To establish the biaxial strain in the (0001) plane at which the in-plane stress of Si3N4 (P6_3/m) equaled −5.476 GPa to within 0.500 GPa, a series of PET-OMat-S calculations was run in UPET. Only the settings -1, -0.5, +0.5 and +1 % were available for the calculations.

The starting point was +1 %, with a result of 5.179 GPa. Because more stretching needs more tensile stress and the last result was too high, the search proceeded to −0.5 %. This run gave −2.681 GPa. A straight line through the last two runs reached the target at about −1.03 %. The nearest available setting, −1 %, gave −5.407 GPa. This value fell within the tolerance, so the search was concluded after three runs.